On the share of Ti replaced by Hf required for a given lattice parameter a of Ti (hcp)

At which share of Ti replaced by Hf does the lattice parameter a of Ti (hcp) come to 2.8952 Å, within 0.0007 Å? Calculations with PBEsol, carried out in VASP, are used to answer this. A run may be performed at each of the settings 0, 2.78, 4.17 and 6.25 %, but at no other setting.

At 2.78 %, the first calculation yields 2.9028 Å. This value is too high. Since a single run does not show in which direction to move, a second run is made at 0 %. It gives 2.8955 Å. This is within the tolerance, and the search ends here.